## Finding the pressure that gives Bi (R-3m) the minimum optical phonon frequency we want

This example shows how to search for the pressure that brings the minimum optical phonon frequency of Bi (R-3m) to 65 cm⁻¹, within 1 cm⁻¹. Each run is a PBE calculation in VASP 6.6.1. Each calculation has to use one of the settings listed here: 0, 1.5, 3, 4.5 and 6 GPa.

Our first calculation is at 0 GPa. The result is 74 cm⁻¹. Our first run sat at one end of the range of settings, and the value it gave was too high. The only way forward is towards the other end, so we try 3 GPa next and obtain 65 cm⁻¹. The result is close enough to the target value of 65 cm⁻¹, so no further runs are needed.